At which biaxial strain in the (0001) plane does the density of ZnS (wurtzite) reach 4.137 g/cm³, within 0.006 g/cm³? We answer this with PBEsol calculations in Quantum ESPRESSO. Keep in mind that runs are possible only at 0, +0.75, +1.5 and +2.25 %.

The first run, at 0 %, gives 4.220 g/cm³. The current value is too high, and since stretching a crystal usually lowers its density, we choose +1.5 % for the next run. It yields 4.135 g/cm³. With this, we are within the tolerance of the target, and no further runs are needed.